We want to find, among 12 crystals that contain nickel, a crystal whose net spin moment per atom is 1.0 μB, allowing 0.1 μB. The net spin moment per atom is calculated for one candidate after another with LAK in VASP. The following table lists the mean nearest-neighbour distance for each candidate, taken from earlier calculations.

| candidate | structure | mean nearest-neighbour distance (Å) |
|---|---|---|
| NiO | rock salt | 2.1196 |
| FeNi3 | Cu3Au type | 2.5317 |
| FeNi2Pt | C2/m | 2.5658 |
| Fe2Ni | antifluorite | 2.4192 |
| Ni2Ru2SiGe | P4mm | 2.3921 |
| CoNi2Pt | C2/m | 2.5794 |
| Ba2NiMoO6 | Fm-3m | 2.1490 |
| MnNiO2 | P2/m | 2.1691 |
| CdNiO2 | P4/mmm | 2.2759 |
| AlNi3 | Cu3Au type | 2.5304 |
| Co2NiIr | P3m1 | 2.5280 |
| Fe3Ni2Pt | P4/mmm | 2.5728 |

In earlier results for crystals that contain nickel, the mean nearest-neighbour distance and the net spin moment per atom mostly rise together: a larger mean nearest-neighbour distance tends to come with a larger net spin moment per atom. This informs which candidate we take.

For FeNi2Pt, the first candidate, the net spin moment per atom is 1.3 μB. We are above the target, so we move to a smaller mean nearest-neighbour distance and take Co2NiIr (2.5280 Å). The result is 1.3 μB. Too high. The next candidate, Fe2Ni, has a smaller mean nearest-neighbour distance of 2.4192 Å and gives 2.3 μB. With Fe2Ni, the value went the wrong way despite the rule of thumb. Evidently the mean nearest-neighbour distance is not the only factor, and the search goes on. Since the value is too high, we pick a candidate with a smaller mean nearest-neighbour distance. That is NiO, at 2.1196 Å, which yields 1.0 μB. That matches the target of 1.0 μB, so this crystal is the one sought.